**Search over biaxial strain in the (001) plane for the Drude plasma energy of Ti3AlC (Pm-3m)**

The aim was a Drude plasma energy of 3.20 eV for Ti3AlC (Pm-3m), with a tolerance of 0.01 eV, reached by varying the biaxial strain in the (001) plane. All runs were done in the unnamed code at the PBEsol level. Runs were available for -2.25, -1.5, -0.75 and 0 %, and only for these.

The first run, at 0 %, gave 3.11 eV. The value from the first run was too low. That run had used an extreme setting, so all remaining settings lay on one side of it, and -1.5 % came next, giving 3.16 eV. A linear estimate from the last two runs put the target at about -2.70 %. The run was made at -2.25 %, the closest setting available, and gave 3.20 eV. This lay close enough to 3.20 eV, and the search was ended after three runs.